Which of the crystals that contain molybdenum has the density of states near the Fermi level we are after

Among 10 crystals that contain molybdenum, I looked for one with a density of states near the Fermi level of 0.35 states/eV per atom, within 0.03 states/eV per atom, calculating one at a time with PBEsol in Quantum ESPRESSO.

Earlier calculations already give the volume per atom of every candidate, listed below.

| candidate | structure | volume per atom (Å³) |
|---|---|---|
| Re3Mo | I4/mmm | 14.795 |
| Mn3Zn4Mo | P4/mmm | 13.245 |
| BaSrMo2O6 | P4/mmm | 12.616 |
| WMoN | I-4m2 | 11.826 |
| PtRhMo6 | Pm-3 | 15.051 |
| MoB2 | R-3m | 9.023 |
| VWMoC | P3m1 | 12.784 |
| TiMoC2 | R-3m | 9.946 |
| Mo2SiGe | Heusler | 14.244 |
| ZrTiMoN3 | I4mm | 10.380 |

Earlier results for crystals that contain molybdenum show that those with a larger volume per atom mostly have a higher density of states near the Fermi level as well, so I used that to guide the choice. First up was WMoN, with a result of 0.65 states/eV per atom. Too high, so I picked TiMoC2, whose volume per atom of 9.946 Å³ is smaller. Its result was 0.32 states/eV per atom. This one fits, and the search ended after two runs.